**Search among crystals that contain hafnium for a specified volume per atom**

The task is to find, among 11 crystals that contain hafnium, one whose volume per atom equals 11.4 Å³ within 0.3 Å³. Each candidate is calculated in turn with VASP 6.6.1 at the PBE level. Known values of the mean atomic mass are given for all candidates in the following table.

| candidate | structure | mean atomic mass (u) |
|---|---|---|
| Hf3F | P4/mmm | 139 |
| La3Hf2O3 | R-3m | 103 |
| HfBe2Si2 | P-3m1 | 51 |
| ZrHf2C3 | P-3m1 | 81 |
| HfSi3B2 | P6/mmm | 47 |
| HfNb2O5 | P4/mmm | 56 |
| Hf3AlN4 | Pm-3m | 77 |
| Hf3C4 | Cmmm | 83 |
| HfB5 | F-43m | 39 |
| Hf2O | Pbcn | 124 |
| RbHfC4 | F-43m | 52 |

Among crystals that contain hafnium, those with a higher mean atomic mass have mostly been found to have a larger volume per atom as well. The choice is guided accordingly.

The first crystal calculated is RbHfC4, with a volume per atom of 12.5 Å³. As the value lies above the target, HfB5 is selected, having a lower mean atomic mass of 39 u. It gives 8.7 Å³. By a straight line through the last two points, the target lies near a mean atomic mass of 48 u. HfSi3B2, with 47 u, comes closest and gives 11.7 Å³. The search is ended here, since this crystal is the one sought. It was found after three runs.